The task is to identify, from 15 crystals of 5 elements, a crystal whose formation energy equals -1.66 eV/atom within 0.10 eV/atom. I proceed candidate by candidate, calculating the formation energy with PBE in VASP. The following table summarises the mean nearest-neighbour distance of each candidate, taken from calculations carried out earlier.

```
candidate,structure,mean nearest-neighbour distance (Å)
Li2CuTeS3I,Cm,2.420
KScHfSnO6,Pm,2.082
AlGa5In2As6N2,Cm,2.245
Al2In2BiSbAs2,Pmm2,2.632
Ta4NbVC2N4,P3m1,2.204
YMn6SiGe2Sn3,P-6m2,2.622
Al4Co2NiCuRu4,C2/m,2.512
BaSrZrNbO6,P4mm,2.225
YAl2Ga4SbN8,I-4m2,1.989
TiTa2Nb2MoN6,P-6,2.073
ZrHfSiGeS8,I-4,2.289
BaSr2HfTi2O9,P-3m1,2.155
Ti2ZnCdSe2C2,Pmm2,2.165
ScAl2GaSiO8,Cm,1.835
KNaNbBiO6,Pmmm,2.183
```

For crystals of 5 elements, previous results indicate that the formation energy is mostly higher when the mean nearest-neighbour distance is larger. This tells me which candidate to take next.

The first candidate is Ti2ZnCdSe2C2, with a formation energy of -0.15 eV/atom. The result is above the target. Moving to a smaller mean nearest-neighbour distance, I took ScAl2GaSiO8, at 1.835 Å, which gives -2.69 eV/atom. The straight line through the previous two points meets the target at a mean nearest-neighbour distance near 1.969 Å. I chose YAl2Ga4SbN8, at 1.989 Å, as the nearest remaining candidate and found -0.48 eV/atom. The search therefore ends without a match. Taken together with the rule I followed in choosing candidates, the results so far place the wanted crystal at a mean nearest-neighbour distance between 1.835 Å and 1.989 Å, yet none of the candidates I have not tried falls in that interval. The nearest result came from ScAl2GaSiO8, at -2.69 eV/atom.